We want the pressure at which Ca3Ga (Fm-3m) has a lattice parameter a of 7.414 Å. A deviation of up to 0.020 Å is acceptable. The calculations use r2SCAN in VASP. The allowed settings are 0, 2, 4 and 6 GPa, and no others.

The first run is at 0 GPa. It gives 7.856 Å.

Physics helps here: pressure usually shortens the lattice parameters. The current value is too high. So we move to 2 GPa. Its result is 7.677 Å.

A straight line through the last two runs reaches the target at about 4.9 GPa. The nearest available setting is 4 GPa. It gives 7.535 Å.

From the last two points, a straight line predicts the target at roughly 5.7 GPa. We choose 6 GPa, which is closest. The result is 7.417 Å.

The tolerance is met. The search took four runs.